Matching a wanted change in volume per atom across point defects in crystals that contain titanium

Sought among 12 point defects in crystals that contain titanium: a change in volume per atom of 2.947 %, within 0.200 %. Candidates are calculated one at a time with rev-vdW-DF2 in VASP 6.6.1. Below are the distances to the site's neighbours of all candidates, as calculated earlier.

```
candidate    crystal structure                      defect  mean distance to neighbours (Å)
HfTiSe2S2                 P3m1   P-doped, cell of 24 atoms                            2.555
TiMoTe3Se                 P3m1   P-doped, cell of 24 atoms                            2.400
TiTe2                CdI2 type   V-doped, cell of 27 atoms                            2.737
TiNb2C3                  P-3m1                     16.7% N                            2.232
TiMoTe4                  P-6m2  As-doped, cell of 24 atoms                            2.528
ZrTiTeSe3                   Pm  Sn-doped, cell of 24 atoms                            2.814
TiMoTe2Se2                P3m1                       25% I                            2.839
Hf2TiS6                  P-3m1                    12.5% In                            2.607
TiCl3                      R-3                    12.5% Sn                            2.726
TiMo3Te6Se2               P3m1                    11.1% Sb                            3.023
Zr2TiVS8                 P-3m1  Se-doped, cell of 36 atoms                            2.584
Ti3MoTe4Se4               P3m1                      25% Bi                            3.063
```

In earlier results for point defects in crystals that contain titanium, distances to the site's neighbours and changes in volume per atom mostly rise together: a larger distance to the site's neighbours usually means a larger change in volume per atom. This guides the choice.

Candidate 1 is TiNb2C3 with 16.7% N, with a change in volume per atom of -0.726 %. Since the target is undershot, the next candidate is Hf2TiS6 with 12.5% In, whose distance to the site's neighbours is larger at 2.607 Å, and it returns -0.269 %. Since the result falls short, the next pick has a larger distance to the site's neighbours: TiMo3Te6Se2 with 11.1% Sb at 3.023 Å, yielding 2.949 %. This crystal is the one looked for, and the search ends here.